I want to find the biaxial strain in the (001) plane at which La2Sb (I4/mmm) has a mean nearest-neighbour distance of 3.331 Å, to within 0.001 Å. The runs use PET-OMat-S in UPET 0.3.1. For reference, the settings that can be run are 0, +1.2, +2.4 and +3.6 %. Values in between cannot be computed directly.

The first run, at 0 %, gives 3.319 Å. So far the result is too low. It is known that stretching a crystal usually moves its atoms apart. That points to +1.2 % as the next setting, and it gives 3.323 Å.

The straight line through the two latest points crosses the target at roughly +3.6 %. At +3.6 %, the nearest setting, the value is 3.332 Å. This lies within the tolerance of the target, so the search ends here.

Below is the full list of these runs, in the order in which they were run.

| strain (%) | mean nearest-neighbour distance (Å) |
|---|---|
| 0 | 3.319 |
| 1.2 | 3.323 |
| 3.6 | 3.332 |